At which pressure does the lattice parameter a of Mg2ZnGe3S6 (P2/m) reach 6.197 Å, within 0.010 Å? Answered by PBEsol calculations in VASP. The settings are limited to 0, 3, 6 and 9 GPa.

The first setting, 0 GPa, gives 6.405 Å. Because pressure usually shortens the lattice parameters and the current value is too high, 3 GPa is tried next. It gives 6.326 Å. The last two points, joined by a straight line, give about 7.9 GPa. Closest available is 9 GPa, giving 6.199 Å. This lies within tolerance. No further runs are needed.